We want to find the share of Hf replaced by Zr at which HfO2 (P4_2/nmc) has a band gap of 5.794 eV, give or take 0.030 eV. The runs use HSE06 in Quantum ESPRESSO. The geometries going into these calculations come from a prior relaxation with PBEsol. The set of settings that can be run is fixed to 0, 25, 50, 75 and 100 %.

Our first setting is 0 %, which gives 6.357 eV.

With the first run at the end of the range already too high, every remaining candidate lies on one side. The workflow picks 25 % and obtains 6.152 eV.

Drawing a straight line through the last two points puts the target near 69 %. We run at 75 %, the closest setting we can use, and get 5.799 eV.

That is close enough to 5.794 eV, and the search ends after three runs.